## Setting the density of HfNiSi (half-Heusler) by adjusting the biaxial strain in the (001) plane

I search for the biaxial strain in the (001) plane at which the density of HfNiSi (half-Heusler) comes to 8.82 g/cm³, accepting a deviation of 0.03 g/cm³. Each run is a PBE calculation in Quantum ESPRESSO 7.5. Only the following settings can be computed: -3, -1.5, 0, +1.5 and +3 %.

Starting at 0 %, I get 9.02 g/cm³.

+3 % is the next setting I try, because the value is too high and stretching a crystal usually lowers its density. It yields 8.67 g/cm³.

From the last two points, a straight line gives roughly +1.7 %. The closest setting I can use is +1.5 %, and it gives 8.84 g/cm³.

This satisfies the tolerance, so no further run is needed.